A crystal with a chosen density from among crystals that contain chlorine

The question here is which of 10 crystals that contain chlorine has a density of 4.19 g/cm³, within 0.10 g/cm³. The density is calculated with SevenNet-0 in SevenNet, for one candidate at a time.

The candidates are listed below together with their mean atomic mass, which is known already.

```
candidate    structure  mean atomic mass (u)
Bi4PClO4          C2/m                  96.6
SrClF           P4/nmm                  47.4
Pb2ClF3            R3m                  84.5
Cs2HgPdICl5       I4mm                  87.7
Cs2Sn2BrCl5     I4/mmm                  76.0
LaCl3           P6_3/m                  61.3
RbClO3             R3m                  33.8
Cs2ClF            R-3m                  80.1
Y4BrCl3O4         I4mm                  50.5
LiClO4            Cmcm                  17.7
```

In earlier results for crystals that contain chlorine, the mean atomic mass and the density have mostly risen together, so that a higher mean atomic mass points to a higher density. This serves as a guide for the search.

A first calculation, for LaCl3, gives 3.72 g/cm³.

Since the result falls short of the target, we turn to a higher mean atomic mass and take Cs2Sn2BrCl5, with 76.0 u, which gives 3.44 g/cm³.

The result for Cs2Sn2BrCl5 has moved away from the target, against the rule of thumb, so the mean atomic mass cannot be all that counts. The search nevertheless goes on. As the last result is too low, we move to Cs2HgPdICl5, whose mean atomic mass is higher at 87.7 u, and obtain 4.17 g/cm³.

This meets the target 4.19 g/cm³ within the tolerance, and the search among the crystals concludes after three runs.